# Finding among crystals that contain aluminium a crystal with a given density

Which of 16 crystals that contain aluminium has a density of 5.0 g/cm³, within 0.1 g/cm³? The density is calculated for one candidate at a time with PET-OMat-S+D3(BJ) in UPET 0.3.1.

The candidates are listed below together with their mean atomic mass, which does not need to be calculated.

```
candidate     structure  mean atomic mass (u)
AlInS3              R3c                  47.6
Al2Ga3P5            R3m                  41.8
Al3BAs4            Amm2                  48.9
InAlSb2            P3m1                  96.3
AlGa2In3Sb6        P3m1                 103.5
YAlSe3         P6_3/mmc                  70.6
AlGaInSbAs2          Pm                  80.5
AlCuTe2           I-42d                  86.4
Al2AsP           Pmn2_1                  40.0
Y2Sc3Al3N8           Cm                  31.6
ScAlGa2N4            Pm                  33.4
Al5P4N             Imm2                  27.3
AlGaInB3P3N3         P3                  31.6
MgAlSbTe            R3m                  75.2
Al3B3P2N4          Amm2                  19.3
AlAgS2            I-42d                  49.7
```

Among crystals that contain aluminium, a higher mean atomic mass has mostly gone with a higher density in earlier results. This trend guides the choice of candidates.

The first calculation is for YAlSe3. Its density comes out as 4.7 g/cm³. The result is below the target. The search therefore moves to a crystal with a higher mean atomic mass, AlGaInSbAs2 (80.5 u), which gives 5.0 g/cm³. This crystal is the one that was looked for, so the search ends here.